The aim was to find the strain along [11-20] under uniaxial stress at which the volume per atom of V2AlC (P6_3/mmc) reached 11.79 Å³, within 0.01 Å³. This was determined by calculations with PBEsol in VASP. Runs were possible only at the following settings: -1.2, 0, +1.2 and +2.4 %.

At -1.2 %, the initial calculation yielded 11.62 Å³. The current value was too low, and because stretching a crystal usually gives it more volume, the search turned to the side this implied. At 0 % the result was 11.71 Å³. A linear estimate from the last two runs placed the target near +1.1 %. The run was made at the closest available setting, +1.2 %, and gave 11.79 Å³. The value was within the tolerance, so the search concluded after three runs.